# Finding the share of S replaced by Se that gives Mg2TeS (P-6m2) the wanted band gap

This entry searches for the share of S replaced by Se at which the band gap of Mg2TeS (P-6m2) is 1.11 eV, allowing 0.01 eV. PBE calculations in VASP 6.6.1 supply the values. The calculations can be set up at 0, 33.3, 66.7 and 100 %, and at no other settings.

The first run, at 0 %, gives 1.03 eV.
Only one direction is open now. The first run used the setting at the edge of the range and fell short, so the next run uses 66.7 %. Its result is 1.11 eV.
The run at 66.7 %, with 1.11 eV, meets the target. Two runs were needed.